Picking a crystal by its elastic constant C11 from crystals that contain cadmium

Here the search runs over crystals, not settings: 10 crystals that contain cadmium, each calculated in turn with PET-OMAD-S in UPET 0.3.1, until one has an elastic constant C11 of 80.74 GPa within 1.00 GPa.

Earlier calculations give the volume per atom of each candidate:

| candidate | structure | volume per atom (Å³) |
|---|---|---|
| ZnCd2Se3 | I-4m2 | 26.108 |
| Mg2CdSbCl3 | P4/mmm | 24.160 |
| Cd4Te2SeS | R3m | 30.152 |
| Zn5CdSe6 | P3m1 | 23.284 |
| BeCdSeS | R3m | 20.632 |
| ZnCd3Hg2Se5S | P3m1 | 26.829 |
| Zn2CdSe2S | I-4m2 | 23.015 |
| CsCdSb | P4/nmm | 35.264 |
| ZnCd2HgSe4 | P-4m2 | 26.763 |
| CdCu5 | P6/mmm | 13.530 |

Earlier results show a rule for crystals that contain cadmium: if the volume per atom is larger, the elastic constant C11 is mostly lower. The choice follows this rule.

1. First comes Zn2CdSe2S: 101.28 GPa.
2. Since the value is too high, the next candidate has a larger volume per atom: ZnCd2Se3 with 26.108 Å³, giving 84.07 GPa.
3. Draw a straight line through the last two results: it reaches the target at a volume per atom of about 26.706 Å³. Among those left, ZnCd2HgSe4 with 26.763 Å³ is nearest. Its result is 80.61 GPa.

ZnCd2HgSe4 gives 80.61 GPa, close enough to 80.74 GPa, so the search ends here after three runs.